### Finding the pressure at which BiFeO3 (R3c) reaches the wanted lattice parameter c

This report tracks a search for the pressure that brings the lattice parameter c of BiFeO3 (R3c) to 14.090 Å within 0.030 Å, using MACE-MPA-0 in MACE. Runs are possible only at 0, 2, 4 and 8 GPa.

The first result, at 8 GPa, is 13.670 Å.

So far the result is too low, and pressure usually shortens the lattice parameters. The search therefore moves to 4 GPa, giving 13.931 Å.

By a straight line through the last two points, the target lies near 1.6 GPa. At 2 GPa, the closest available, the result is 14.070 Å.

This is within tolerance of the target, so the search ends.

Each run from this report appears below in the sequence in which it was made.

```
pressure (GPa)   c (Å)
8               13.670
4               13.931
2               14.070
```